## Pressure as a control on the change in volume per atom of TiFe2BiO6 (R3)

Our target is a change in volume per atom of -4.129 % for TiFe2BiO6 (R3), within 0.300 %. We vary the pressure and calculate each setting with PBE in VASP. We treat the settings as a discrete list: 3, 6, 9 and 12 GPa. A run at any value outside this list is not possible.

At 3 GPa, our first run yields -2.088 %.

Our first choice is the setting at one end of the range, and the result is too high. Only one side is left to search. We continue with 6 GPa, which gives -3.955 %. We are now within the tolerance, so no further run is needed. The search takes two runs in total.